SevenNet 0.13.0 calculations with SevenNet-0+D3(BJ) guide the search. The target is a density of 7.63 g/cm³ for Zr2TiPb3O9 (Pm), within 0.01 g/cm³. We vary the biaxial strain in the (001) plane. Only a fixed set of settings is available: -2, -1, 0 and +1 %.

We start at 0 %. The result is 7.72 g/cm³. Our current result is too high. Because stretching a crystal usually lowers its density, we choose +1 % next. That run gives 7.63 g/cm³. This is close enough. We end the search here.